GaAlN2 (R-3m) and the biaxial strain in the (0001) plane needed for a target band gap

We look for the biaxial strain in the (0001) plane that brings the band gap of GaAlN2 (R-3m) to 2.131 eV, within 0.020 eV, using PBEsol calculations in VASP 6.6.1. Only the settings -2, -1, 0, +1 and +2 % are available for calculation.

The first run, at +2 %, gives 1.950 eV. No setting lies past the first one, and that first run gives a value that is too low. The search therefore turns to the remaining side and tries +1 %, which produces 2.134 eV. The value falls inside the tolerance around the target, which ends the search after two runs. Exactly 2.131 eV would come, by interpolation between the runs, at about +1.02 %.